At which biaxial strain in the (010) plane does the effective hole mass of W3MoS8 (Imm2) reach 0.74 mₑ, within 0.01 mₑ? Calculations with PBE in SIESTA can answer this. The crystal structures were relaxed beforehand with a different method, PBE+D3(BJ). Runs were possible at a fixed set of settings only. These were -2, -1, 0, +1 and +2 %.

We start at 0 %. The result is 0.64 mₑ.

This falls short of the target. A single run cannot show the trend, so we test −2 %. It gives 0.74 mₑ.

The value is within the tolerance. No further runs are needed.